A crystal with a specified bulk modulus from among crystals of three elements

The aim was to identify, among 10 crystals of three elements, a crystal whose bulk modulus is 69.7 GPa to within 6.0 GPa, with each candidate calculated in turn by PET-OMat-S in UPET.

Earlier calculations provide the volume per atom for every candidate, as summarized below.

```
candidate,structure,volume per atom (Å³)
ThIn4C4,I4/m,16.64
CoNiMo,P3m1,12.59
Cr3Mo3Ge2,R32,13.67
Al3As2N,I-4m2,18.17
CrFe3Si4,R3,11.34
Si7Ge8Sn,Pm,22.82
Ga2Ni3Sn2,C2/m,16.61
Cd3CoO4,Pm-3m,12.90
Ca2CuGe,Amm2,24.96
Mg3PH3,Pm-3m,16.02
```

Since earlier results for crystals of three elements show that a larger volume per atom mostly goes with a lower bulk modulus, the candidates are chosen with this in mind.

For the first candidate, Al3As2N, the calculation gives 90.8 GPa. With the result above the target, we turned to Si7Ge8Sn, whose volume per atom of 22.82 Å³ is larger, and found 67.9 GPa. With this result, the search has found the crystal it was looking for, after two runs.